## Finding the biaxial strain in the (001) plane that gives HfTiSi2O8 (Pm) the wanted density

We seek the biaxial strain in the (001) plane at which HfTiSi2O8 (Pm) attains a density of 5.97 g/cm³ to within 0.01 g/cm³, determining it through PBE calculations in VASP. In practice this question can only be addressed at -3, -2, -1 and 0 %, since these are the only settings at which runs are possible.

The first run, at 0 %, gives 5.78 g/cm³. The result so far was too low, and since stretching a crystal usually lowers its density, the next run used -1 %, which gave 5.84 g/cm³.

A linear estimate based on the two latest runs gives roughly -3.2 %, and the calculation at the closest available setting, -3 %, returns 5.97 g/cm³. Since this meets the target of 5.97 g/cm³ within the tolerance, the search ended here, having required three runs in all.